A mean nearest-neighbour distance of 3.0073 Å, within 0.0030 Å, was sought for HgTe (rock salt) by varying the pressure. All runs were performed with WC in GPAW 26.7.0. Calculations can be performed only at the following settings: 0, 1, 2, 3 and 4 GPa.

The first run, at 3 GPa, gave 2.9634 Å.

The result up to this point was too low. This, together with the fact that pressure usually brings the atoms closer together, led to 2 GPa being calculated next, and 2.9771 Å was obtained.

By a linear estimate, the target is reached at about -0.2 GPa. The run at the nearest setting, 0 GPa, yielded 3.0079 Å.

The target of 3.0073 Å was thus met within the tolerance, and no further runs were made.